**Screening crystals that contain yttrium by band gap**

Goal: find which of 10 crystals that contain yttrium has a band gap of 1.254 eV, within 0.200 eV. We calculate the band gap one candidate at a time with PBEsol in FLEUR. Structures come from an earlier relaxation with r2SCAN. Known mean atomic mass values for the candidates:

| candidate | mean atomic mass (u) |
|---|---|
| LaY2TaO7 (Cmcm) | 55.42 |
| Y6ScInN8 (P2/m) | 50.33 |
| LuYAl2O6 (R3) | 41.38 |
| YH2Cl (P6/mmm) | 31.59 |
| SrYPb6 (Fm-3m) | 177.47 |
| YSb (CsCl type) | 105.33 |
| Y3Zn2Cu (P4/mmm) | 76.84 |
| YOF (R-3m) | 41.30 |
| Ba2YTaO6 (Fm-3m) | 64.05 |
| Y5Si3 (P6_3/mcm) | 66.10 |

Earlier work on crystals that contain yttrium suggests a rule of thumb: where the mean atomic mass is higher, the band gap is mostly smaller. We follow it here. First candidate: Y3Zn2Cu, with a band gap of 0.000 eV. That falls short. Trying a lower mean atomic mass with Y6ScInN8 (50.33 u) gives 0.431 eV. Too low, so we chose YOF, with a lower mean atomic mass of 41.30 u. It gives 4.921 eV. Since the value exceeds the target, the next candidate is LuYAl2O6, whose mean atomic mass is higher at 41.38 u. Its result is 4.058 eV. Stopping the search for now, with the target of 1.254 eV not reached. Based on the rule behind the search and the results in hand, the crystal would need a mean atomic mass in the range 41.38 u to 50.33 u, and none of the remaining candidates is in that range. The closest value came from Y6ScInN8: 0.431 eV.